Our target is an effective electron mass of 0.12 mₑ, within 0.02 mₑ, among 11 crystals that contain arsenic. The effective electron mass is calculated one crystal at a time with GLLB-SC in GPAW 26.7.0. The geometries come from an earlier relaxation with PBEsol.

The table lists the band gap of each candidate, as known from earlier calculations.

| candidate | structure | band gap (eV) |
|---|---|---|
| AlGa2InAs4 | P-4m2 | 1.00 |
| AsP2N5 | Cm | 4.26 |
| AlGaAsP | Pc | 2.04 |
| NbAsO4 | Pna2_1 | 4.77 |
| BaSrAsI | R3m | 2.89 |
| Ga2AsP | P3m1 | 1.59 |
| AlIn2AsP2 | Imm2 | 2.06 |
| LiAsO3 | R-3c | 4.99 |
| Ga8SbAs6P | Pmm2 | 0.85 |
| MgSiAs2 | Pna2_1 | 2.51 |
| As2PN5 | Cm | 3.35 |

Among crystals that contain arsenic, a larger band gap mostly goes with a larger effective electron mass, according to earlier results. That helps us pick the next candidate.

The first candidate is LiAsO3, and its effective electron mass comes out as 0.55 mₑ. That is too high, so next we take a crystal with a smaller band gap: AsP2N5, whose band gap is 4.26 eV. It gives 0.45 mₑ. Drawing a straight line through the two latest results, we expect the target near a band gap of 1.85 eV. We take AlGaAsP (2.04 eV) and get 0.14 mₑ. That matches 0.12 mₑ within the tolerance, so this crystal is our answer.